To find where the density of ZrO2 (P4_2/nmc) comes to 6.34 g/cm³, within 0.02 g/cm³, we vary the pressure and calculate each setting with LDA in SIESTA. Each candidate setting must come from this list: 0, 2.5, 5 and 7.5 GPa.

At 7.5 GPa, the calculation returns 6.50 g/cm³. So far the result is too high, and physics points the way: pressure raises the density. The search therefore tries 5 GPa and obtains 6.44 g/cm³. A linear estimate places the target around 0.8 GPa. We take the nearest setting, 0 GPa, and obtain 6.29 g/cm³. A linear estimate from the last two results points to about 1.7 GPa. We run the closest setting, 2.5 GPa, and get 6.37 g/cm³. The search ends without a match. Settings 0 GPa and 2.5 GPa sit next to each other and their results enclose the target of 6.34 g/cm³, but each falls outside the tolerance. The best available is 2.5 GPa, giving 6.37 g/cm³. Interpolating linearly between the two puts the target at roughly 1.6 GPa.